This part looks for the strain along [1-100] under uniaxial stress that gives HfTa2MoC4 (R3m) a uniaxial stress of 7.3 GPa, within 1.0 GPa. All runs use MACE-MPA-0 in MACE. We can only run the calculation at -3, -1.5, +1.5 and +3 %.

The starting point is −1.5 %, with a result of −7.2 GPa.

The value so far is too low. Since more stretching needs more tensile stress, the next setting to try is +3 %, which gave 13.1 GPa.

A linear estimate based on the last two runs gives about +1.7 %. The closest available choice is +1.5 %, which yields 6.8 GPa.

That is inside the tolerance for a target of 7.3 GPa, so we stop after three runs.